At what pressure does HfTaNb2N4 (P2/m) reach a density of 11.854 g/cm³, within 0.020 g/cm³? I worked it out with PBEsol calculations in SIESTA. Runs are only possible at 0, 2.5, 5, 7.5 and 10 GPa, so I'll stick to those.

My first run was at 0 GPa, which gives 11.597 g/cm³. The current value is too low. I went to 2.5 GPa because pressure raises the density, and that run returned 11.687 g/cm³.

A straight line through the last two runs reaches the target at about 7.1 GPa. The nearest setting I can use is 7.5 GPa, which gives 11.853 g/cm³. Since this is within the tolerance, I ended the search here.